A search through crystals of space group C2/m that contain gallium for a specific density of states near the Fermi level

We have 9 crystals of space group C2/m that contain gallium and want the one whose density of states near the Fermi level is 0.230 states/eV per atom, give or take 0.010 states/eV per atom. Each candidate is calculated separately with PBE in Quantum ESPRESSO. Here are the candidates with their mean atomic mass, which is known beforehand.

```json
[
  {"candidate": "Sr2Zr2GaIr4", "mean atomic mass (u)": 132.92},
  {"candidate": "Ga2Ni3Sb2", "mean atomic mass (u)": 79.86},
  {"candidate": "Sr2Ta2GaIr4", "mean atomic mass (u)": 152.86},
  {"candidate": "Sr2Ti2GaIr4", "mean atomic mass (u)": 123.29},
  {"candidate": "NaLaGa8", "mean atomic mass (u)": 71.97},
  {"candidate": "GaAuTe2", "mean atomic mass (u)": 130.47},
  {"candidate": "GaAuS2", "mean atomic mass (u)": 82.70},
  {"candidate": "Ga2Ni3Sn2", "mean atomic mass (u)": 78.99},
  {"candidate": "Ga2Pt3Sb2", "mean atomic mass (u)": 138.32}
]
```

What helps in picking candidates is that, for crystals of space group C2/m that contain gallium, earlier results mostly pair a higher mean atomic mass with a higher density of states near the Fermi level.

Starting with Sr2Ta2GaIr4, the result is 0.504 states/eV per atom. That is too high, so the next candidate should have a lower mean atomic mass: GaAuS2, with 82.70 u. It gives 0.289 states/eV per atom. To bring the value down, the next candidate needs a lower mean atomic mass. That is NaLaGa8, with 71.97 u, which gives 0.234 states/eV per atom. So this crystal is the one, found after three runs.